Target: an in-plane stress of 4.255 GPa for NbSiC2 (P3m1), within 0.800 GPa. The setting varied is biaxial strain in the (0001) plane, and each run is carried out with PBE in GPAW. No intermediate settings are available, as runs are limited to -2, -1, +1 and +2 %.

At −2 %, the initial run yields −8.252 GPa.

At this point the result is too low. It is known that more stretching needs more tensile stress, so the search moves to +1 %, obtaining 3.780 GPa. This lies within the tolerance, so the search ends.